# Which pressure gives the wanted lattice parameter b for TiNbSiGe (Pmmm)

I looked for the pressure at which TiNbSiGe (Pmmm) has a lattice parameter b of 3.75 Å, within 0.01 Å. The runs used PBEsol in VASP. Keep in mind that the settings are limited to 0, 2.5, 5 and 10 GPa.

The first run, at 2.5 GPa, gave 3.78 Å. The value so far is too high. We know that pressure usually shortens the lattice parameters. So I tried 10 GPa next. It gives 3.75 Å. This lies within the tolerance of the target. The search took two runs.